### Matching a wanted minimum direct gap within crystals that contain carbon

This search goes through 14 crystals that contain carbon looking for a minimum direct gap of 1.37 eV, within 0.10 eV. We run AM05 in SIESTA on one candidate at a time.

Below is the mean atomic mass for every candidate, known before the search starts.

```
candidate    structure  mean atomic mass (u)
Si3PbC4           P3m1                  42.4
Ge2CO6            C222                  28.1
Y3CF5            P-62m                  41.5
SiC           wurtzite                  20.0
CdCN2             R-3m                  38.1
Li2CO3        P6_3/mcm                  12.3
ZnCO3             R-3c                  25.1
SnC             P6_3mc                  65.4
Al4C3             R-3m                  20.6
SiC                R3m                  20.0
SiC        zinc blende                  20.0
Ga2CS              R3m                  45.9
SiCO4            F-43m                  17.3
KLaC2O6             Cm                  29.8
```

For crystals that contain carbon, past results suggest that a smaller minimum direct gap usually comes with a higher mean atomic mass. We pick candidates with that in mind. First up is KLaC2O6, with a minimum direct gap of 4.07 eV. That is too high, so we moved to a crystal with a higher mean atomic mass: Ga2CS, at 45.9 u. It gives 1.41 eV. This crystal meets the target of 1.37 eV, which completes the search.